**Finding the pressure that gives Sn (bcc) the wanted Fermi velocity**

To find the pressure for which the Fermi velocity of Sn (bcc) equals 17.261 ×10⁵ m/s within 0.040 ×10⁵ m/s, we run a series of HSE06 calculations in VASP. The crystal structures had been relaxed beforehand with r2SCAN. Runs can be carried out at 0, 1.5, 3 and 4.5 GPa but not in between or beyond these settings.

The first run, at 0 GPa, gives 16.948 ×10⁵ m/s.
Next came 1.5 GPa, which gave 17.278 ×10⁵ m/s. It was chosen because the first run, made at the outermost setting, had produced a value that was too low, leaving only the settings on one side.
Since this lies within the tolerance, no further runs are needed.
Interpolated between the runs, the exact target of 17.261 ×10⁵ m/s falls at approximately 1.42 GPa.